Among 11 crystals that contain calcium, the search is for a crystal with a minimum direct gap of 3.667 eV, within 0.200 eV, and the candidates are taken one by one and calculated with SCAN using VASP. Structural relaxation had been performed earlier with r2SCAN, and the resulting crystal structures were used as they were. The mean atomic mass of each candidate is already known and is listed in the table below.

```json
[
  {"candidate": "CaAlSbS", "structure": "R3m", "mean atomic mass (u)": 55.2},
  {"candidate": "Ca2GeO4", "structure": "Pbam", "mean atomic mass (u)": 31.0},
  {"candidate": "CaSO4", "structure": "Cmcm", "mean atomic mass (u)": 22.7},
  {"candidate": "CaZr2PbO6", "structure": "I-42m", "mean atomic mass (u)": 52.6},
  {"candidate": "BaCaTi2O6", "structure": "P4/mmm", "mean atomic mass (u)": 36.9},
  {"candidate": "Ca4CCl4", "structure": "I4/mmm", "mean atomic mass (u)": 34.9},
  {"candidate": "CaTi2PbO6", "structure": "P4/mmm", "mean atomic mass (u)": 43.9},
  {"candidate": "CaO2", "structure": "I4/mmm", "mean atomic mass (u)": 24.0},
  {"candidate": "Ca2ZrHfO6", "structure": "Fm-3m", "mean atomic mass (u)": 44.6},
  {"candidate": "SrCaOsH6", "structure": "F-43m", "mean atomic mass (u)": 36.0},
  {"candidate": "CaCO3", "structure": "P321", "mean atomic mass (u)": 20.0}
]
```

The choice of candidates is guided by earlier results for crystals that contain calcium, in which the minimum direct gap is mostly smaller where the mean atomic mass is higher. The search opens with CaSO4, for which the minimum direct gap comes to 7.326 eV. The result is too high, so a candidate with a higher mean atomic mass is needed, and Ca2ZrHfO6, at 44.6 u, gives 4.030 eV. Because the value exceeds the target, CaZr2PbO6 is tried next, since its mean atomic mass of 52.6 u is higher. It returns 3.648 eV. With this result, the crystal in question is identified as the one that was sought, after three runs in total.